## Screening crystals of three elements by minimum direct gap

Which of 14 crystals of three elements had a minimum direct gap of 2.6 eV, within 0.1 eV? We calculated one candidate after another with optPBE-vdW in VASP.

The known mean atomic mass of all candidates is given below.

```
candidate	mean atomic mass (u)
CSO (R3m)	20.0
Pb3Te2Se (P-3m1)	159.3
NbAlO4 (P2_12_12)	30.6
ZnBeTe2 (P3m1)	82.4
AlAgTe2 (I-42d)	97.5
Al5InAs6 (C222)	58.3
LuCuO2 (R-3m)	67.6
CdCN2 (R-3m)	38.1
BaTiO3 (Amm2)	46.6
CdTiO3 (I4/mcm)	41.7
MgGeO3 (R-3)	29.0
GaCuO2 (R-3m)	41.3
YCO (C2/m)	39.0
CsPbBr3 (Pnma)	116.0
```

We relied on a trend seen earlier for crystals of three elements, where those with a higher mean atomic mass mostly had a smaller minimum direct gap. The first candidate was YCO, with a minimum direct gap of 3.2 eV. The result was above the target, so Al5InAs6 came next, at a higher mean atomic mass of 58.3 u. It gave 1.3 eV. From a straight line through the two latest results, the target lay near a mean atomic mass of 45.1 u. We took BaTiO3, at 46.6 u, and obtained 2.7 eV. This was the crystal the search had been looking for, found after three runs.